### Solution: picking one of the crystals of space group P3m1 with a set estimated Vickers hardness

Question: which of the 10 crystals of space group P3m1 reaches an estimated Vickers hardness of 9.95 GPa, within 0.20 GPa? It is answered by calculating one candidate at a time with PET-OMat-S in UPET 0.3.1. The volume per atom of each candidate is known from earlier calculations:

```
candidate   volume per atom (Å³)
AlGeP                       21.9
Al2GaIn3N6                  13.5
AlGa2As2P                   22.7
Al4GaB7N12                   8.0
GaIn2P3                     24.6
InAlSb2                     33.3
AlIn2N3                     14.2
InAlN2                      13.2
AlGaInP3                    22.7
Al2InAs3                    25.4
```

To choose the next candidate, use the trend seen earlier for crystals of space group P3m1: those with a larger volume per atom mostly have a lower estimated Vickers hardness.

1. For AlGeP, the first candidate, the calculation gives 6.98 GPa.
2. The result lies below the target, so AlIn2N3, whose volume per atom is smaller at 14.2 Å³, is tried. It gives 9.94 GPa.

The search therefore ends here, after two runs, with the crystal that reaches 9.95 GPa.